Choosing the strain along [010] under uniaxial stress that gives NiPt7Si7Ge (Pm) a wanted volume per atom

At which strain along [010] under uniaxial stress does the volume per atom of NiPt7Si7Ge (Pm) come to 15.11 Å³, within 0.01 Å³? This is answered with calculations in VASP, using PBE. Calculations are available only at -2.4, -1.2, 0, +1.2 and +2.4 %.

We begin with a run at 0 %. This gives 15.20 Å³. The last value was too high. It is known that stretching a crystal usually gives it more volume. We therefore try -1.2 %. With this setting the result is 15.14 Å³. The direction was right, but the step was too short. We go further, to -2.4 %. This gives 15.09 Å³. The search ends without a match. The target 15.11 Å³ falls between the results of the neighbouring settings -2.4 % and -1.2 %. Neither lies within the tolerance. The best of the two is -2.4 %, at 15.09 Å³. Interpolating linearly, the target would be reached near -1.9 %.

Here is the complete list of runs described above. They appear in the order in which they were carried out.

| strain (%) | volume per atom (Å³) |
|---|---|
| 0 | 15.20 |
| -1.2 | 15.14 |
| -2.4 | 15.09 |